## Strain along [11-20] under uniaxial stress and the volume per atom of W3MoTe8 (P-6m2)

The task is to find the strain along [11-20] under uniaxial stress at which W3MoTe8 (P-6m2) has a volume per atom of 25.814 Å³, within 0.040 Å³. The runs use rev-vdW-DF2 in VASP. The set of possible settings is fixed. It consists of -2.4, -1.2, 0, +1.2 and +2.4 %.

First run: 0 %, giving 25.439 Å³.
Because stretching a crystal usually gives it more volume and the current value is too low, the next setting to try is +2.4 %. This yields 25.792 Å³.
The target was 25.814 Å³. This result is within the tolerance, so the search ends.